Among 10 films that contain lead, one is to be found whose band gap equals 0.66 eV within a tolerance of 0.05 eV. The candidates are calculated one after another, with PBEsol in GPAW. The table below lists the mean nearest-neighbour distance of the candidates, taken from earlier calculations.

| candidate | crystal structure | film | mean nearest-neighbour distance (Å) |
|---|---|---|---|
| MgPb(100) | Pmma | 16.0 Å | 3.181 |
| SnPbTe2(110) | P4/mmm | 6.4 Å | 2.931 |
| ZnPbPF(100) | P4/nmm | 7.9 Å | 2.341 |
| PbS(001) | rock salt | 14.8 Å | 2.818 |
| Sr2Pb(10-10) | – | 11 Å, Pb at the surface | 3.562 |
| RhPb2(101) | I4/mcm | 11.0 Å | 2.781 |
| NaInPtPb(110) | F-43m | 4.9 Å | 2.819 |
| Pb2O3(010) | Cmcm | 16.6 Å | 2.226 |
| PbSnS2(110) | P4/mmm | 11.8 Å | 2.628 |
| Pb3SeS2(11-20) | P-3m1 | 4.2 Å | 2.711 |

Earlier results for films that contain lead show that those with a larger mean nearest-neighbour distance mostly have a smaller band gap. This is used to guide the choice of the next candidate.

ZnPbPF(100) is calculated first. The result is 1.16 eV.

The value lies above the target. A candidate with a larger mean nearest-neighbour distance is therefore needed, and PbSnS2(110), with 2.628 Å, is calculated, giving 0.95 eV.

If the last two results are joined by a straight line, the target corresponds to a mean nearest-neighbour distance of roughly 3.024 Å. Among those not yet calculated, SnPbTe2(110) (2.931 Å) is nearest, and the result is 0.71 eV.

Since the target of 0.66 eV is met within the tolerance, this crystal is taken as the answer.